Selection of a crystal by mean nearest-neighbour distance from crystals that contain tin

Calculations with PET-MAD-S 1.6 in UPET 0.3.1 were made for one candidate after another, to find among 10 crystals that contain tin one with a mean nearest-neighbour distance of 2.049 Å within 0.030 Å. The table below gave the known mean atomic mass of each candidate.

| candidate | structure | mean atomic mass (u) |
|---|---|---|
| Tl2SnAs2S6 | P-3 | 79.06 |
| Ba2SnPbO6 | P4/mmm | 69.66 |
| Si2GeSnC2 | Imm2 | 45.26 |
| Li2CdSn | Heusler | 61.25 |
| Si3GeSnC3 | Pmm2 | 38.95 |
| TiSnPb2O6 | Pmm2 | 67.70 |
| GeSnC14 | Imm2 | 22.47 |
| Sn2Pb2TeSeS2 | Pmm2 | 115.31 |
| Pd4SiSn3 | R3 | 101.24 |
| Si7Ge2Sn | R3m | 46.06 |

For crystals that contain tin, earlier results showed that the mean nearest-neighbour distance was mostly larger where the mean atomic mass was higher. The search made use of this.

First, Ba2SnPbO6 was calculated, giving 2.255 Å.

The value lay above the target. Li2CdSn, with a lower mean atomic mass of 61.25 u, was calculated next and gave 2.881 Å.

Contrary to the rule of thumb, Li2CdSn gave a result further from the target. The mean atomic mass evidently did not decide everything, and the search continued. Since the value was above the target, the search moved to a lower mean atomic mass with Si3GeSnC3, at 38.95 u, which gave 2.011 Å.

A linear estimate from the last two results placed the target near a mean atomic mass of 39.92 u. The closest remaining candidate was Si2GeSnC2, at 45.26 u, which gave 2.051 Å.

With this result, the crystal that had been sought was found after four runs.